### Finding the strain along [001] under uniaxial stress that gives ZrO2 (P4_2/nmc) a set minimum direct gap

The strain along [001] under uniaxial stress is sought at which the minimum direct gap of ZrO2 (P4_2/nmc) comes to 4.15 eV (tolerance 0.01 eV). Method: PBEsol in GPAW 26.7.0. The available settings are -1, 0, +1 and +2 %, and no others.

A first run at 0 % yields 4.13 eV. Too low, and one run shows no direction, so a second run follows at +2 %: 4.18 eV. Drawing a straight line through the last two results gives roughly +0.8 %. The closest setting, +1 %, yields 4.15 eV. This lies within the tolerance. Done after three runs.